Thickness of a film with (101) faces needed for a given surface energy in Sn (I4_1/amd)

Target for Sn (I4_1/amd): surface energy of 0.412 J/m², tolerance 0.002 J/m². The setting varied is thickness of a film with (101) faces. Calculations use PBE in GPAW. The available settings are 5.7, 11.3, 17 and 22.7 Å, and no others can be run.

Starting at 22.7 Å: 0.417 J/m². Run one sat at the edge of the available settings and came out too high. With one side left to search, 11.3 Å is next. Result: 0.377 J/m². Target bracketed by 11.3 Å and 22.7 Å. At 17 Å, in between, the result is 0.413 J/m². That meets the target of 0.412 J/m² within tolerance. Search closed after three runs.